Which of 12 crystals that contain zirconium has a basal-plane Drude plasma energy of 5.0 eV, within 0.2 eV? To find out, we calculate the basal-plane Drude plasma energy with PBEsol in VASP 6.6.1, one candidate at a time. We begin with what earlier calculations tell us: the volume per atom of every candidate, shown in the table below.

```
candidate,volume per atom (Å³)
ZrAu2 (I4/mmm),18.240
ZrC (rock salt),12.744
Zr2HfC3 (P-3m1),12.562
ZrHfCN (P3m1),12.053
Zr2C (CdI2 type),16.914
ZrHfCrN3 (I4mm),10.842
ZrAl2Ru3 (P-3m1),14.459
Zr2Ta2CN (P3m1),14.702
ZrTe (NiAs type),23.189
ScZrN2 (R-3m),11.488
ZrVGe2 (P4/mmm),17.760
ZrTiSi (P4/nmm),17.154
```

A useful guide here comes from earlier results for crystals that contain zirconium. In these, a larger volume per atom is mostly found together with a lower basal-plane Drude plasma energy, and we chose candidates accordingly.

1. First we calculate ZrHfCN, which gives 3.7 eV.
2. That is too low. The next candidate should have a smaller volume per atom, so we choose ZrHfCrN3, with 10.842 Å³, and obtain 7.0 eV.
3. Drawing a straight line through the last two results, we expect the target near a volume per atom of 11.576 Å³. The closest remaining candidate is ScZrN2 (11.488 Å³), which yields 6.6 eV.

In all, three runs were made. Read together with the rule behind the search, their results put the volume per atom of the wanted crystal between 11.488 Å³ and 12.053 Å³. No remaining candidate has a volume per atom in that range, so the search ends without a result. The closest was ZrHfCN, at 3.7 eV.